Goal: find the strain along [111] under uniaxial stress that gives Lu3ScSb4 (Pm-3m) a uniaxial stress of -0.8 GPa, to within 0.2 GPa. Each run is an r2SCAN calculation in VASP. The search is limited to -3, -1.5, +1.5 and +3 %. Runs at other settings are not possible.

The first run, at +1.5 %, gives 0.8 GPa. Because more stretching needs more tensile stress, a result that is too high calls for a move toward -3 %. That run gives -1.9 GPa. A straight line through the last two points gives about -1.2 %. The nearest available setting is -1.5 %. It yields -0.8 GPa. The value is close enough. The search ends after three runs.